Crystal selection by mean nearest-neighbour distance among crystals that contain silver

This search determines which of 10 crystals that contain silver reaches a mean nearest-neighbour distance of 1.984 Å within 0.020 Å. The mean nearest-neighbour distance is obtained with PET-OMAD-S in UPET, for one candidate per run. Known values of mean atomic mass for all candidates:

```
candidate            mean atomic mass (u)
InAg5SnSb (Pmm2)                   111.83
Al5Ag3 (P4/mmm)                     57.31
Zr4CuAg (C2/m)                      89.39
Ti2Al5Ag (P2)                       42.31
AlAgSeS (P-4)                       61.47
CdAg2SnTe3S (Cc)                   107.71
Al3GaAg4S8 (C2)                     52.41
InAgPBr (P2/m)                      83.39
In3AgSb2Se2 (P-4m2)                106.72
Na2Co4CuAgO8 (P-1)                  36.32
```

In earlier results for crystals that contain silver, crystals with a higher mean atomic mass mostly also had a larger mean nearest-neighbour distance, and this is used to direct the search. Starting with CdAg2SnTe3S, the calculation yields a mean nearest-neighbour distance of 2.597 Å. The value is too high. Al3GaAg4S8, with its lower mean atomic mass of 52.41 u, is calculated next and yields 2.325 Å. To lower the result, Na2Co4CuAgO8 is chosen, whose mean atomic mass is lower (36.32 u). Its value is 1.971 Å. This crystal is the one sought, and the search ends.